This study seeks the biaxial strain in the (0001) plane that brings the volume per atom of LaLuAl2O6 (R32) to 10.8 Å³, within 0.1 Å³, by means of r2SCAN calculations with VASP 6.6.1. The available runs are restricted to settings of -2.4, -1.2, 0, +1.2 and +2.4 %.

At 0 %, the first result is 10.4 Å³. The current value is too low. As stretching a crystal usually gives it more volume, the appropriate next setting is +2.4 %, for which the calculation returned 10.8 Å³. With this result inside the tolerance, the search is complete after two runs in total.